Here the question was which of 8 crystals that contain oxygen reaches an extinction coefficient at 589 nm of 0.613, to within 0.020. The candidates were done one after another with r2SCAN in VASP 6.6.1.

From earlier calculations, the band gap of each candidate is already known:

<table>
<tr><th>candidate</th><th>structure</th><th>band gap (eV)</th></tr>
<tr><td>ZnSiO3</td><td>R3c</td><td>4.5</td></tr>
<tr><td>BaPdPb2O4</td><td>I4/mmm</td><td>0.0</td></tr>
<tr><td>GeSiO3</td><td>cubic perovskite</td><td>2.8</td></tr>
<tr><td>GeSnO4</td><td>I-4</td><td>3.4</td></tr>
<tr><td>V2O3</td><td>R-3c</td><td>0.0</td></tr>
<tr><td>Zn4SiGeO8</td><td>I-4</td><td>2.9</td></tr>
<tr><td>GaInCuO4</td><td>R3m</td><td>0.0</td></tr>
<tr><td>HfGeO3</td><td>cubic perovskite</td><td>1.8</td></tr>
</table>

A helpful pattern from earlier work on crystals that contain oxygen is that those with a larger band gap mostly have a lower extinction coefficient at 589 nm. We can use that to decide which candidate to try. Starting with GeSiO3, the calculated extinction coefficient at 589 nm is 0.000. Since the value falls short, the next candidate is V2O3, whose band gap of 0.0 eV is smaller. The result is 0.623. That is close enough to 0.613, so the search stops with this crystal.